The strain normal to the plane of Y6ScAlN8 (C2/m) is to be brought to -0.3 %, within 0.1 %, by adjusting the biaxial strain in the (001) plane. All runs use PET-MAD-S 1.6+D3(BJ) in UPET. The admissible settings are limited to -1, -0.5, +0.5 and +1 %.

A first calculation is made at +1 %, with the result -0.6 %. At this stage the result is too low. It is known that a crystal that is stretched in a plane usually gets thinner across it. The search therefore moves to +0.5 %, where the value is -0.3 %. This meets the target within the tolerance. The search concludes after two runs.